Pressure as a means of adjusting the volume per atom of PdPt5SiGe2 (Amm2)

The aim was to find the pressure that brings the volume per atom of PdPt5SiGe2 (Amm2) to 15.000 Å³, within 0.030 Å³. The calculations used PBEsol in CP2K. The calculations are limited to 0, 3, 6 and 9 GPa.

We started at 9 GPa and obtained 14.441 Å³. So far the result is too low. It is known that pressure lowers the volume per atom. The search therefore moves to 6 GPa. There the value is 14.615 Å³. The last two runs define a straight line that meets the target at roughly −0.6 GPa. The nearest setting we could use was 0 GPa, and it gave 15.008 Å³. This meets the tolerance. In total, the search required three runs.